Determination of the strain along [100] under uniaxial stress at which GeSnO4 (Cmmm) attains a prescribed maximum zone-centre phonon frequency without LO shift

The task is to find the strain along [100] under uniaxial stress at which the maximum zone-centre phonon frequency without LO shift of GeSnO4 (Cmmm) reaches 735.43 cm⁻¹, within 0.60 cm⁻¹. This is answered by calculations with PBE in VASP 6.6.1. Calculations can be carried out only at the following settings: 0, +0.5, +1 and +1.5 %.

At +1.5 %, the first calculation yields 733.56 cm⁻¹. The first run, at the extreme setting, gave a value that was too low, which leaves only one direction open. The run at +0.5 % comes next and yields 740.31 cm⁻¹. The straight line through the two most recent results meets the target at roughly +1.22 %. At +1 %, the nearest setting available, the result is 736.75 cm⁻¹. The target of 735.43 cm⁻¹ lies between the results for +1 % and +1.5 %, which are neighbouring settings, but neither result is within the tolerance. The closer of the two is +1 %, with 736.75 cm⁻¹. A straight line between the two results reaches the target at about +1.21 %.